Among 10 crystals of four elements, the goal is a minimum direct gap of 2.04 eV, within 0.06 eV. Candidates are calculated individually with LDA using GPAW 26.7.0. All structures used here come from an earlier relaxation with rev-vdW-DF2.

The table below lists the mean atomic mass of each candidate, which is known in advance.

| candidate | mean atomic mass (u) |
|---|---|
| WMo2Se2S4 (P3m1) | 73.5 |
| ScInAsCl (R3m) | 67.5 |
| Ge2BiSb3Te8 (Pm) | 124.3 |
| Ge2SbAsS5 (P3m1) | 55.8 |
| PtSn2SeS5 (P3m1) | 74.6 |
| MgGeSn2O4 (Cm) | 49.8 |
| WSiP2O8 (Pm) | 33.5 |
| MgTi2GeO6 (R3) | 28.9 |
| SnPbSeC (R3m) | 104.2 |
| ZrTi2Pb3O9 (P4mm) | 63.5 |

To choose the next candidate, it helps that for crystals of four elements a higher mean atomic mass has mostly gone with a smaller minimum direct gap in earlier results.

1. For the first calculation I took Ge2SbAsS5. The result is 0.46 eV.
2. The value is below the target. A crystal with a lower mean atomic mass is needed, so I took MgTi2GeO6 (mean atomic mass of 28.9 u), and it gives 2.00 eV.

This crystal matches the target within tolerance, which ends the search.